### The effective electron mass of crystals that contain phosphorus: a screening

Among 10 crystals that contain phosphorus, we look for one that reaches an effective electron mass of 0.52 mₑ, within 0.03 mₑ, calculating each candidate with PBEsol in GPAW. For each candidate, the minimum direct gap is already known from earlier calculations:

```
candidate	structure	minimum direct gap (eV)
B3AsP2	P3m1	2.59
Al3InAs2P2	Pmm2	1.27
Zr2Co2SbP	R3m	1.07
AlGa6As5P2	Cm	0.89
Mg3SbP	P3m1	0.74
CsCdP	P4/nmm	0.42
Y2PF3	Cmmm	0.90
GaBP2	P-4m2	0.70
Cs4PCl	P-6m2	0.55
Ba2LaPO6	Fm-3m	4.16
```

The choice follows a trend from earlier results for crystals that contain phosphorus: those with a larger minimum direct gap mostly have a larger effective electron mass. We begin with Al3InAs2P2 and obtain 0.29 mₑ. This is too low, so the next candidate has a larger minimum direct gap: B3AsP2, with 2.59 eV. It gives 0.31 mₑ. Too low, so we pick a crystal with a larger minimum direct gap, namely Ba2LaPO6 at 4.16 eV. It yields 0.53 mₑ. This crystal is therefore the one the search looks for.